Locating the thickness of a film with (100) faces that yields a desired minimum direct gap for LaHS (P4/nmm)

We determine the thickness of a film with (100) faces at which LaHS (P4/nmm) attains a minimum direct gap of 3.165 eV to within 0.100 eV, using r2SCAN+SOC in the unnamed code. The structures used here were obtained from an earlier relaxation with r2SCAN. Only the settings 4.1, 8.1, 12.2 and 16.3 Å are admissible for the calculations.

We start at 8.1 Å and obtain 1.660 eV. With the result below the target and only one point available, a run at 16.3 Å tests the direction. It returns 0.862 eV. That step was in the wrong direction. A run on the opposite side, at 4.1 Å, yields 3.179 eV. The result is close enough to the target of 3.165 eV, so no further runs are needed.